The task: find among 17 crystals that contain tin one whose Young's modulus is 80.6 GPa, within 4.0 GPa. I worked through the candidates one at a time with PET-OMat-S in UPET 0.3.1. I started from earlier calculations, which provide the mean nearest-neighbour distance of every candidate, as listed below.

| candidate | structure | mean nearest-neighbour distance (Å) |
|---|---|---|
| SiGe3Sn2 | P3m1 | 2.55 |
| Al3Ni4Sn | Im-3m | 2.56 |
| HgSn2Se3 | P-3m1 | 2.86 |
| Si8GeSn3 | P31m | 2.45 |
| NbSnH4 | R-3m | 2.00 |
| Li2AgSn | Heusler | 2.83 |
| Co2SnPb3 | Fmm2 | 2.83 |
| Ta2NiSnO8 | C2/m | 1.89 |
| Co2NiAuSn4 | P2/m | 2.59 |
| InAgAu2Sn4 | P2/m | 2.86 |
| Ca3Y3Sn2 | Pmmm | 3.43 |
| Si5GeSn2 | Amm2 | 2.44 |
| Cu2SnBi | P-6m2 | 2.64 |
| Al2AgSn2Sb | P-6m2 | 2.92 |
| Ag12Sn3Sb | Fmm2 | 2.98 |
| NiCu2Ag2PdSn2 | Pm | 2.70 |
| LaCeAl2Sn2 | P-6m2 | 2.88 |

For crystals that contain tin, earlier results show a clear tendency: a larger mean nearest-neighbour distance mostly comes with a lower Young's modulus. I let this guide the choice. I started with InAgAu2Sn4, which gives 19.1 GPa. Since the value is too low, I chose Si5GeSn2, with a mean nearest-neighbour distance of 2.44 Å, which is smaller. The result is 103.1 GPa. By a straight line through the last two points, the target should lie at a mean nearest-neighbour distance near 2.55 Å. I chose SiGe3Sn2 (2.55 Å) and got 79.5 GPa. This is the crystal I was looking for, and the search ends after three runs.